This page records a search among 15 tin-doped crystals that contain nickel for a substitution energy of 3.5 eV (tolerance 0.1 eV). Each candidate was calculated individually with PBEsol as implemented in the unnamed code. The table below gives, for each candidate, the change in volume per atom obtained in earlier calculations.

```
candidate    crystal structure                      defect  change in volume (%)
NiPdGe                  P4/nmm  Sn-doped, cell of 24 atoms                  2.24
Al4CoNi3                 Im-3m  Sn-doped, cell of 32 atoms                  1.89
HfNi2Si2                I4/mmm  Sn-doped, cell of 25 atoms                  3.30
NiSi                     P2_13  Sn-doped, cell of 32 atoms                  2.79
NiPt5SiGe3                Amm2  Sn-doped, cell of 30 atoms                  1.37
Al2NiO4                 spinel  Sn-doped, cell of 56 atoms                  2.01
Al6Ni2CuPt                P3m1  Sn-doped, cell of 30 atoms                  1.65
NiPtAs4                 P2_1/c  Sn-doped, cell of 24 atoms                  1.63
Al3NiCuPt                  R3m  Sn-doped, cell of 24 atoms                  1.77
Al3Ni2                   P-3m1  Sn-doped, cell of 30 atoms                  1.50
TiNiSi                    Pnma  Sn-doped, cell of 24 atoms                  3.23
AlNi                 CsCl type  Sn-doped, cell of 32 atoms                  3.90
Al3CoNi2                 P-3m1  Sn-doped, cell of 36 atoms                  1.75
MnNiF6                     R-3  Sn-doped, cell of 32 atoms                  3.17
Al5NiCu2Ag2                 Cm  Sn-doped, cell of 30 atoms                  2.02
```

In earlier results for tin-doped crystals that contain nickel, crystals with a larger change in volume per atom have mostly shown a higher substitution energy. This observation is used to choose among the candidates.

The value obtained for Sn-doped NiPt5SiGe3, the starting candidate, is 0.3 eV. The value lies below the target. Sn-doped HfNi2Si2, whose change in volume per atom is larger at 3.30 %, is therefore calculated next and gives 2.1 eV. As the result falls short of the target, the search moves to a larger change in volume per atom. The next candidate, Sn-doped AlNi (3.90 %), yields 3.5 eV. Since the value is within the tolerance, this crystal is identified as the one sought, and no further candidates need to be examined.